Which of 11 crystals of 5 elements has an effective electron mass of 0.31 mₑ, within 0.02 mₑ? The effective electron mass is calculated for one candidate at a time, with PBEsol in SIESTA 5.4.2. Structure relaxation was done earlier, with PBE. The table lists the candidates with their band gap. The values come from earlier calculations.

| candidate | structure | band gap (eV) |
|---|---|---|
| Cs4Na3LiSi2O8 | P1 | 3.17 |
| Zn7CdTeSe3S4 | Pm | 0.68 |
| SrLiLaSn3O9 | P3m1 | 0.61 |
| Na3Ta2AgSb2O12 | R3 | 1.84 |
| CsRbP2H4O8 | Pm | 4.93 |
| LiLaHfTiO6 | F-43m | 2.28 |
| LuAlGaInO6 | Cm | 1.93 |
| BaSr2Hf4PbO12 | I4/mmm | 3.34 |
| CaZrHfPbO6 | F-43m | 2.89 |
| YSc2Al2GaN6 | C2 | 1.12 |
| ZnCd7TeSe3S4 | Pm | 0.50 |

In crystals of 5 elements, the band gap and the effective electron mass mostly rise together, as earlier results show. Those with a larger band gap thus tend to have a larger effective electron mass. This guided the search. First, Na3Ta2AgSb2O12 is tried. It gives an effective electron mass of 0.47 mₑ. The result is too high. The next crystal, Zn7CdTeSe3S4, has a smaller band gap of 0.68 eV. It yields 0.11 mₑ. By a linear estimate, the target lies at a band gap of about 1.32 eV. The nearest candidate left is YSc2Al2GaN6 (1.12 eV). It gives 0.40 mₑ. Of the values computed in three runs, the one for YSc2Al2GaN6 (0.40 mₑ) came closest. By those results and the search rule, the wanted crystal should have a band gap between 0.68 eV and 1.12 eV. No untried candidate falls there, so the search ends without a result.